Of 11 crystals of space group R-3m, one is sought whose Young's modulus is 174.77 GPa, within 10.00 GPa. Runs use SevenNet-l3i5 in SevenNet, one candidate after another. Values of volume per atom for the candidates come from earlier calculations and are given below.

```
candidate	volume per atom (Å³)
NiRuGe4	16.20
Hf4VC5	11.84
Sc2GeTe2Se2	29.79
InP	27.05
ScAgO2	14.22
Mg4Cd3O7	11.30
YAgO2	17.08
GeSb2Te2Se2	27.89
Mg2ScGa3O8	11.15
ScNbC2	11.93
LaAgO2	19.81
```

Earlier results suggest a rule for crystals of space group R-3m. Those with a larger volume per atom mostly show a lower Young's modulus, and the next candidate is picked accordingly. ScAgO2 is calculated first and gives 90.16 GPa. That is too low, so next comes a crystal with a smaller volume per atom: Mg2ScGa3O8, at 11.15 Å³. It gives 173.84 GPa. That result meets the target of 174.77 GPa, and the search stops after two runs.